An effective hole mass of 0.20 mₑ, within 0.02 mₑ, is wanted from one of 9 crystals of space group Imm2. Calculations with LDA in CP2K test the candidates one after another.

The table below shows the band gap of each candidate, as found in earlier calculations.

\begin{tabular}{lr}
\hline
candidate & band gap (eV) \\
\hline
GaB2P3 & 0.363 \\
AlIn4AsP4 & 0.666 \\
ZnCdHgTe3 & 0.319 \\
AlGa2As3 & 0.933 \\
ZnCdSn2O4 & 0.759 \\
ZnCd2Te2Se & 0.537 \\
Ga5SbAs2P2 & 0.449 \\
Cd3SeS2 & 0.640 \\
As3N5 & 1.281 \\
\hline
\end{tabular}

Earlier results for crystals of space group Imm2 link the two properties: a larger band gap usually means a larger effective hole mass. We use this to choose.

We start with ZnCdSn2O4, which gives 0.56 mₑ. We need to come down, so we choose ZnCd2Te2Se, whose band gap is smaller, at 0.537 eV. This gives 0.13 mₑ. A straight line through the last two results puts the target at a band gap of about 0.573 eV. The closest remaining candidate is Cd3SeS2, at 0.640 eV. It gives 0.20 mₑ. The search succeeds with Cd3SeS2, at 0.20 mₑ, after three runs.